For H12C20S (P-1), where does the lattice parameter c hit 11.56 Å, to within 0.01 Å, as we vary the pressure? We find out with rVV10 in the unnamed plane-wave code. What we have to work with is a fixed set of settings, namely 0, 1, 2 and 3 GPa.

We start at 0 GPa, which gives 11.68 Å. What we have so far is too high. Physics helps here: pressure usually shortens the lattice parameters. Following that, the next setting is 2 GPa, and it gives 11.59 Å.

A straight line through the last two runs reaches the target at about 2.7 GPa. The nearest setting we can use is 3 GPa, and it gives 11.56 Å. That does it: at 3 GPa we get 11.56 Å, which meets the target of 11.56 Å, after three runs.